### Search among point defects in crystals that contain nitrogen for a target gap between filled and empty levels

Which of 8 point defects in crystals that contain nitrogen has a gap between filled and empty levels of 1.64 eV, within 0.09 eV? The gap between filled and empty levels is calculated with r2SCAN+rVV10 in the unnamed plane-wave code, one candidate at a time.

Known values of the distance to the site's neighbours, from previous calculations, for all candidates:

| candidate | crystal structure | defect | mean distance to neighbours (Å) |
|---|---|---|---|
| Mg3N2 | P6_3/mmc | P-doped, cell of 70 atoms | 2.4679 |
| Hf3N4 | I-43d | Pd-doped, cell of 28 atoms | 2.3854 |
| BN | P6_3/mmc | Fe-doped, cell of 48 atoms | 1.8378 |
| SrTaNO2 | C2/m | La-doped, cell of 40 atoms | 2.8107 |
| AlN | zinc blende | Li-doped, cell of 54 atoms | 2.0486 |
| Sc2InN3 | P-3m1 | S-doped, cell of 24 atoms | 2.4283 |
| HgCN2 | P2_1/c | Zn-doped, cell of 32 atoms | 1.9819 |
| SiC2N4 | Pn-3m | Ge-doped, cell of 56 atoms | 1.6214 |

Earlier results for point defects in crystals that contain nitrogen show that those with a larger distance to the site's neighbours mostly have a smaller gap between filled and empty levels. This guides the choice of candidates.

1. The calculation for Ge-doped SiC2N4 comes first and yields 2.99 eV.
2. Since the value is above the target, the search moves to a larger distance to the site's neighbours. Li-doped AlN, at 2.0486 Å, yields 0.00 eV.
3. The last two results define a straight line that reaches the target at a distance to the site's neighbours of about 1.8143 Å. The next candidate, Fe-doped BN (1.8378 Å), gives 1.59 eV.

With this result inside the tolerance, the crystal is identified and the search is complete after three runs.